# W2Mo2SeS7 (Pm): determination of the strain along [010] under uniaxial stress that yields a target minimum direct gap

The strain along [010] under uniaxial stress at which the minimum direct gap of W2Mo2SeS7 (Pm) equals 1.306 eV within 0.005 eV is sought. Calculations are carried out with WC in SIESTA. Prior to these calculations, all structures were relaxed with PBE+D3(BJ). Runs are possible at the following settings only: -3, -2, -1 and 0 %.

At 0 %, a value of 1.374 eV is obtained in the first run.

Because the first run was placed at the end of the available range and its value was too high, the search is restricted to the settings on one side. The next run uses -2 %, and 1.309 eV is obtained. This is within the tolerance around the target of 1.306 eV, and the search is ended after two runs.